Among 10 crystals of three elements, we look for one whose volume per atom comes to 12.260 Å³, with a tolerance of 0.500 Å³. We compute the volume per atom candidate by candidate, using LDA in Quantum ESPRESSO. Before the search, we collect the known mean atomic mass of every candidate in a table.

```
candidate	mean atomic mass (u)
SrCdO2 (P4/mmm)	58
Nb4P3C (P3m1)	60
BaZrO3 (I4/mcm)	55
ZnSnTe2 (I4/mcm)	110
Pt4TeS3 (I-42m)	126
V3Al3N8 (P-6)	25
PdTeS (P3m1)	89
Pb3TeSe2 (P-3m1)	151
GaAl3As4 (R3m)	56
Na2SO4 (Fddd)	20
```

To choose the next candidate, I rely on earlier results for crystals of three elements: those with a higher mean atomic mass mostly have a larger volume per atom.

The first candidate is Nb4P3C, and its volume per atom is 14.275 Å³.

To bring the result down, we look for a crystal with a lower mean atomic mass. BaZrO3, at 55 u, gives 14.297 Å³.

Instead of approaching the target, the result for BaZrO3 moves away from it. So the mean atomic mass is only part of the picture, and we carry on. Since the last value is too high, the next candidate is V3Al3N8, with a lower mean atomic mass of 25 u. We obtain 12.138 Å³.

That is close enough to 12.260 Å³, and the search ends with this crystal.